Search among crystals of space group I-4m2 that contain oxygen for a specified volume per atom

The aim is to identify which of 11 crystals of space group I-4m2 that contain oxygen has a volume per atom of 10.492 Å³, within 0.100 Å³. The volume per atom is calculated for one candidate at a time with r2SCAN in the unnamed plane-wave code. The table below lists the candidates together with their mean atomic mass, which is available beforehand.

| candidate | mean atomic mass (u) |
|---|---|
| Li2ScInO4 | 30 |
| Li2LuInO4 | 46 |
| ZrTiO4 | 34 |
| GaCu4AsO8 | 38 |
| NbGaO4 | 38 |
| LuScTa2O8 | 59 |
| La3Mo2N3O4 | 60 |
| Ti2SiSnO8 | 31 |
| LuNbGe2O8 | 45 |
| NbWO4 | 57 |
| ZrHfTi2O8 | 41 |

Among crystals of space group I-4m2 that contain oxygen, a higher mean atomic mass has mostly been found together with a larger volume per atom in earlier results, and the search is guided accordingly.

The search begins with GaCu4AsO8, giving 10.907 Å³.

As the last result is too high, Ti2SiSnO8, with a lower mean atomic mass (31 u), was calculated next and gave 10.791 Å³.

To bring the value down, the search moved to a lower mean atomic mass: Li2ScInO4, with 30 u, gave 10.530 Å³.

The value falls within the tolerance, so the search was stopped at this crystal.